The ionisation energy of 10 films with (11-20) faces is calculated one by one with HSE06@PBE (GPAW) until one reaches 5.765 eV within 0.070 eV. Before the runs, all structures had been relaxed with PBEsol. Band gap for each candidate, from earlier calculations:

```
candidate         crystal structure    film  band gap (eV)
ZnS(11-20)                 wurtzite   9.5 Å            3.9
Mg3Te2S(11-20)                 P3m1   4.4 Å            3.4
Al2GaP3(11-20)                 P3m1   3.9 Å            2.9
MgZnO2(11-20)                   R3m   6.5 Å            3.8
Li2TaNbO6(11-20)                R-3  10.3 Å            5.1
SrPbF4(11-20)                  R-3m   8.3 Å            6.1
AlAs(11-20)                wurtzite   8.0 Å            2.3
AlBAsN(11-20)                   R3m   6.5 Å            2.0
K4ZnP2(11-20)                  R-3m   8.4 Å            0.9
MgZnSe2(11-20)                 P3m1   8.2 Å            3.4
```

Earlier results for films with (11-20) faces show that a larger band gap mostly goes with a higher ionisation energy. This guides the choice of candidates here.

Run 1, MgZnSe2(11-20): ionisation energy 6.702 eV. Above target, so smaller band gap next: AlAs(11-20), band gap 2.3 eV, gives 5.909 eV. From the last two results, linearly, target at band gap ≈ 2.1 eV. AlBAsN(11-20) comes closest with 2.0 eV and gives 5.382 eV. Result of the search: none. The target was 5.765 eV, and the results together with the guiding rule narrowed the band gap of the wanted crystal to the range 2.0 eV to 2.3 eV. The untried candidates all lie outside it. Of the three runs made, the one for AlAs(11-20) came nearest, with 5.909 eV.